### Which of the crystals that contain yttrium comes closest to the wanted effective electron mass

Among 11 crystals that contain yttrium, one is sought whose effective electron mass equals 1.14 mₑ to within 0.03 mₑ. Candidates are calculated one by one with r2SCAN+D3(BJ) in the unnamed plane-wave code.

Earlier calculations provide the following minimum direct gap for the candidates.

```
candidate	minimum direct gap (eV)
YTlO3 (R32)	1.78
BaYSe2F (P4/mmm)	2.22
YScAlN3 (P3m1)	1.90
LuYSe2F2 (R-3m)	3.14
LaYAl2O6 (R32)	5.10
Y2ReO5 (P4/n)	1.18
YSc2InN4 (I4/mmm)	1.06
LaYAl2O6 (I-42m)	4.18
YSc2InN4 (I-4m2)	1.16
YScInN3 (P3m1)	2.39
NaYZr2O6 (Amm2)	4.46
```

In earlier results for crystals that contain yttrium, the minimum direct gap and the effective electron mass mostly rise together: a larger minimum direct gap comes with a larger effective electron mass. The search uses this. Starting with BaYSe2F, the result is 0.34 mₑ. To raise the value, a candidate with a larger minimum direct gap is taken: LaYAl2O6 (R32), at 5.10 eV. The result is 1.16 mₑ. The result matches the target of 1.14 mₑ within the tolerance. This crystal is the one looked for.